## Screening of crystals that contain oxygen for a target volume per atom

Among 13 crystals that contain oxygen, a crystal with a volume per atom of 10.1 Å³ within 0.5 Å³ is sought. The volume per atom is calculated for one candidate at a time, with PBE+U in VASP.

Values of mean atomic mass, already known, are tabulated for the candidates below.

| candidate | mean atomic mass (u) |
|---|---|
| CrNi4GeO8 (F-43m) | 34.8 |
| LiMn4Co3O12 (Im-3) | 29.8 |
| Cs3RbFe2O5 (C2/c) | 61.4 |
| CrI2O7 (Cmcm) | 41.8 |
| Gd2Ti2S2O5 (I4/mmm) | 50.4 |
| Tl3Fe3Ge2O7 (P-1) | 69.2 |
| BaY2Ni2O7 (I4/mmm) | 45.4 |
| Na2Mn2Sb2O7 (P-3m1) | 39.3 |
| Rb4MnNi2O6 (C2/m) | 46.9 |
| CoSbO3 (Pnma) | 45.7 |
| Ca2FeSbO6 (P2_1/m) | 35.4 |
| YV3Fe4O12 (C2/m) | 32.9 |
| NbMn3AgO6 (R-3c) | 42.0 |

For crystals that contain oxygen, earlier results indicate that the volume per atom is mostly larger where the mean atomic mass is higher. Candidates are chosen accordingly.

1. The volume per atom of YV3Fe4O12, taken first, comes out as 10.8 Å³.
2. With the result too high, LiMn4Co3O12 is calculated next, as its mean atomic mass of 29.8 u is lower. The value obtained is 9.9 Å³.

This result is close enough to 10.1 Å³, and the crystal is taken as the one sought. In total, two runs were made.